## Share of Nb replaced by Mo as a handle on the maximum atomic spin moment of NbCo2 (cubic Laves)

At which share of Nb replaced by Mo does the maximum atomic spin moment of NbCo2 (cubic Laves) come to 0.49 μB, within 0.02 μB? Calculations with PBE in the unnamed plane-wave code answer this. The settings that can be run are 25, 50, 75 and 100 %, and nothing in between.

Starting at 50 %, the result is 0.67 μB.

The value is too high. One run alone does not tell the direction, so we try 25 % next and get 0.49 μB.

This result lies within the tolerance, and the search ends here.